The problem is to find the biaxial strain in the (001) plane at which the volume per atom of CdCu2SnSe4 (I-42m) reaches 23.561 Å³, within 0.010 Å³. Calculations with LDA in CP2K 2026.2 are used to answer it. The admissible settings for a run are -0.5, 0, +0.5 and +1 %. No other values can be treated.

A first calculation at 0 % gives a value of 23.469 Å³. We know from physics that stretching a crystal usually gives it more volume. With the present value too low, the appropriate next setting is +1 %, and the calculation there gives 23.636 Å³. From a linear estimate based on the last two runs, the target should be reached at about +0.55 %. The run at +0.5 %, the nearest possible setting, gives 23.557 Å³. This agrees with the target within the tolerance, and the search concludes.